Finding the strain along [010] under uniaxial stress at which W2MoO9 (Cmmm) reaches a set uniaxial stress

Using PBEsol in VASP, runs at several settings of strain along [010] under uniaxial stress are made until the uniaxial stress of W2MoO9 (Cmmm) lies within 0.900 GPa of -6.247 GPa. Runs can be done only at -2.4, -1.2, +1.2 and +2.4 %.

Run one is made at -2.4 % and gives -8.712 GPa. Next step: +1.2 %, chosen because the value is too low and more stretching needs more tensile stress. This run gives 4.177 GPa. A straight line through the last two runs reaches the target at about -1.7 %. The nearest available setting is -1.2 %, which gives -4.297 GPa. Conclusion: no setting meets the target. -2.4 % and -1.2 % are neighbours, and the target of -6.247 GPa falls between their results without either coming within the tolerance. Closest is -1.2 % at -4.297 GPa, and linear interpolation puts the target near -1.7 %.